The question considered here is which biaxial strain in the (010) plane brings the mean nearest-neighbour distance of CuHg3S4 (Pmm2) to 2.3775 Å, to within 0.0010 Å. It is answered by calculations in VASP 6.6.1 with PBEsol. Runs were possible at -2, -1, 0, +1 and +2 % only, and the discussion below is confined to these settings.

As a starting point, the calculation at 0 % gives 2.3927 Å. At −1 %, the calculation gives 2.3853 Å. This setting was selected because the preceding value was too high and because stretching a crystal usually moves its atoms apart. A linear estimate based on the last two runs places the target near −2.1 %. The closest setting that can be used is −2 %, and there the result is 2.3777 Å. With this result, the target of 2.3775 Å is met within the tolerance, and the search concludes after three runs.